Question: which of these 12 crystals that contain hafnium reaches a refractive index of 2.39, within 0.02? We answer it with PBEsol in VASP, one candidate per run. Here is the band gap for each candidate, taken from earlier calculations.

```
candidate           band gap (eV)
Zr2HfTiO8 (Imm2)             2.56
Zr3HfO8 (P-43m)              4.09
ZrHf3O8 (Amm2)               4.35
HfTiCd2O6 (R3)               2.44
Y2HfGeO7 (Cm)                4.29
BaHf2PbO6 (Pmm2)             3.51
HfSnO4 (P2_12_12)            3.03
HfTiN2F2 (P-4m2)             2.25
Ba2ZrHfO6 (Fm-3m)            3.34
RbHf2InO6 (P4/mmm)           1.47
Li8HfO6 (R-3)                5.42
Sr6HfO8 (Fm-3m)              3.64
```

For crystals that contain hafnium, earlier results show that a larger band gap mostly goes with a lower refractive index. We use this to pick the next candidate. For BaHf2PbO6, the first candidate, the refractive index is 2.31. The value is below the target. So the next crystal should have a smaller band gap. HfSnO4 has 3.03 eV, and it gives 2.16. Against the rule of thumb, HfSnO4 moves us away from the target. The band gap is clearly not all that counts. The search continues. As the last result is too low, we move to HfTiN2F2, whose band gap is smaller at 2.25 eV, and obtain 2.82. A linear estimate from the last two results gives a band gap of about 2.76 eV. Among the crystals left, Zr2HfTiO8 is nearest, at 2.56 eV. It gives 2.38. So this crystal is the one we wanted. We stop.